Finding a crystal with a set formation energy among crystals that contain calcium

For 12 crystals that contain calcium, PBEsol calculations in GPAW 26.7.0 determine the formation energy one crystal at a time until one matches −1.64 eV/atom within 0.10 eV/atom.

Earlier calculations give the volume per atom of each candidate, listed below.

| candidate | structure | volume per atom (Å³) |
|---|---|---|
| Ca2ZrTiO6 | P4/mmm | 12.605 |
| CaSc2Ge2 | P4mm | 29.406 |
| CaZrSeO2 | P4/mmm | 18.060 |
| CaWO4 | I4_1/a | 12.792 |
| CaCdO2 | P4/mmm | 13.193 |
| Ca3ReH7 | P6_3/mmc | 12.613 |
| Ca3TiAs2C | P-6m2 | 22.349 |
| CaMgSi2O6 | R-3 | 11.262 |
| Ca3GeO | Pm-3m | 20.512 |
| Sr2CaTa3O9 | P4/mmm | 12.913 |
| Ba2CaIrO6 | Fm-3m | 14.418 |
| CaSc2TiO6 | Imm2 | 11.982 |

This trend holds for crystals that contain calcium in earlier results: as the volume per atom gets larger, the formation energy mostly gets higher. It guides which candidate comes next.

The search begins with CaCdO2, which gives −2.06 eV/atom. That is too low, so the next candidate has a larger volume per atom: Ba2CaIrO6, at 14.418 Å³. It gives −2.21 eV/atom. The result for Ba2CaIrO6 moves away from the target, against the rule of thumb, so the volume per atom is not all that counts. Since the value is too low, we move to a larger volume per atom and calculate CaZrSeO2 (18.060 Å³), which yields −2.54 eV/atom. The rule of thumb fails for CaZrSeO2, whose result moves away from the target. Other factors besides the volume per atom matter. Since the value is too low, we move to a larger volume per atom and calculate Ca3TiAs2C (22.349 Å³), which yields −0.38 eV/atom. The last two results, joined by a straight line, point to a volume per atom of about 19.847 Å³. Of the candidates left, Ca3GeO lies closest with 20.512 Å³. It gives −1.61 eV/atom. With this result inside the tolerance, the search is complete.